The target is a minimum direct gap of 4.39 eV, within 0.10 eV, among 10 crystals that contain silicon. Each candidate is calculated separately with vdW-DF2 in SIESTA. All structures had first been relaxed, using PBEsol.

The table lists the known mean atomic mass of every candidate.

| candidate | mean atomic mass (u) |
|---|---|
| SnSiO4 (I4_1md) | 35.13 |
| ZnSiO3 (R-3) | 28.29 |
| Zr2Si3C5 (R3m) | 32.68 |
| SiSn3O8 (R-3) | 42.68 |
| Si2SnO6 (C222) | 30.10 |
| Si6Ge7Sn (R3) | 56.83 |
| MgZnSi2N4 (Pc) | 25.24 |
| Zr3Si3N8 (P-6) | 33.57 |
| Hf3Si3N8 (P-6) | 52.27 |
| ZrSiGe2O8 (C2/m) | 32.71 |

Earlier results for crystals that contain silicon show that those with a higher mean atomic mass mostly have lower values of minimum direct gap. This guides the choice.

Calculated first, SiSn3O8 gives 1.25 eV.

That is too low, so a crystal with a lower mean atomic mass comes next: MgZnSi2N4, with 25.24 u. It gives 4.40 eV.

This is the crystal that was looked for, and the search ends.